## Tuning Ta2CuO6 (P4_2/mnm) to a target volume per atom by way of the strain along [110] under uniaxial stress

Target: a volume per atom of 11.516 Å³ for Ta2CuO6 (P4_2/mnm), within 0.010 Å³, to be reached by adjusting the strain along [110] under uniaxial stress. Runs use PET-OMat-S in UPET. We can run at -4.5, -3, -1.5 and 0 %, nothing in between.

At -1.5 % the result is 11.743 Å³. Next run: -3 %, chosen because the value is too high and stretching a crystal usually gives it more volume. It gives 11.632 Å³. A straight line through the last two runs reaches the target at about -4.6 %. The nearest available setting is -4.5 %, which gives 11.514 Å³. The search ends with this run, as the result lies within the tolerance.